### Finding the pressure that gives PdPtSiGe (Pm) a chosen volume per atom

At which pressure does the volume per atom of PdPtSiGe (Pm) reach 15.165 Å³ within 0.040 Å³? Determined by calculations with PBEsol in the unnamed plane-wave code. Runs are possible only at 0, 2.5, 5 and 10 GPa.

Run 1 at 10 GPa: 14.586 Å³. The result is too low, and pressure lowers the volume per atom. The search therefore continues with 5 GPa, giving 14.947 Å³. A straight line through the last two runs reaches the target at about 2.0 GPa. The nearest available setting, 2.5 GPa, gives 15.150 Å³. That matches 15.165 Å³ within tolerance, and the search stops here, after three runs.